Our task is to locate the biaxial strain in the (0001) plane that brings the strain normal to the plane of SiC (R3m) to 0.708 %, within 0.060 %, by means of PBEsol calculations in VASP. The search is restricted to the settings at which runs can be performed, namely -3, -1.5, +1.5 and +3 %.

We begin at -1.5 %, which yields 0.328 %.

As the value found so far is too low and a crystal that is stretched in a plane usually gets thinner across it, the search continues with -3 %. The result at this setting is 0.678 %.

This value is close enough to 0.708 %, and the search is complete after two runs.